Choosing the strain along [1-100] under uniaxial stress that gives ZnS (R3m) a target volume per atom

Using the unnamed code and PBEsol, we search for the strain along [1-100] under uniaxial stress at which ZnS (R3m) reaches a volume per atom of 19.22 Å³ within 0.02 Å³. Calculations are available only at the following settings: -4.5, -3, -1.5 and 0 %.

To start, we try -1.5 %, which gives 19.10 Å³. So far the result is too low. We know that stretching a crystal usually gives it more volume. Following that, the next run uses 0 % and yields 19.22 Å³. Here the result meets the target within the tolerance, and the search is complete after two runs.